**Bi8Te9 (R-3m): adjusting the strain along [11-20] under uniaxial stress to obtain a set volume per atom**

The question was at which strain along [11-20] under uniaxial stress Bi8Te9 (R-3m) would have a volume per atom of 33.809 Å³, to within 0.010 Å³. Calculations with PBE+D3(BJ) in the unnamed code were used to answer it. Calculations could be done only for the settings 0, +0.75, +1.5 and +2.25 %, and no values between or beyond these were available.

At +1.5 %, the first calculation gave 33.890 Å³. At this point the value was too high. From physics, stretching a crystal usually gives it more volume. Following this, +0.75 % was run next and gave 33.811 Å³. This met the target: at +0.75 %, the value was 33.811 Å³, after two runs in total.